## The Young's modulus of crystals that contain phosphorus and the search for a specified value

The task is to identify which of 10 crystals that contain phosphorus has a Young's modulus of 102.78 GPa, within 0.60 GPa. The Young's modulus is calculated with PBEsol in the unnamed code, one candidate at a time.

Earlier calculations provide the formation energy for every candidate, as given in the following table.

| candidate | formation energy (eV/atom) |
|---|---|
| Al3SbAsP (P3m1) | -0.323 |
| BaSrCd4P4 (C2/m) | -0.618 |
| AlIn3P3N (P3m1) | -0.134 |
| Mn2FeP6C6 (P-31m) | 0.572 |
| Ga3In2As2P3 (R3m) | -0.263 |
| GaPd5P (P4/mmm) | -0.611 |
| Al2In2As3P (Pm) | -0.315 |
| Al3AsPN (P3m1) | -0.483 |
| Al3SbAsP (Pmm2) | -0.341 |
| Al4Ga2Sb3As2P (Pm) | -0.222 |

The choice of candidates is guided by earlier results for crystals that contain phosphorus, in which a higher formation energy mostly accompanies a lower Young's modulus.

1. Al2In2As3P is calculated first. Its Young's modulus is 87.01 GPa.
2. This is too low, so a crystal with a lower formation energy is taken next. The choice is Al3AsPN, with a formation energy of -0.483 eV/atom, and it gives 102.79 GPa.

This result matches the target within the tolerance, so the crystal is the one being looked for. The search required two runs.